A search was made for the thickness of a film with (10-10) faces that brought the surface energy of Ni2Pd (CdI2 type) to 1.707 J/m², within 0.008 J/m², using calculations with MEAM in LAMMPS 22 Jul 2025. No settings other than 4.6, 6.9, 9.1 and 11.4 Å could be used for the runs.

Starting at 9.1 Å, the calculation gave a value of 1.581 J/m².

This was lower than the target. A single result did not show in which direction to move, so the calculation was repeated at 6.9 Å, which gave 1.639 J/m².

The direction of the last step was correct, but the target had not yet been reached. A run at 4.6 Å gave 1.705 J/m².

As this was within the tolerance, the search stopped at that point.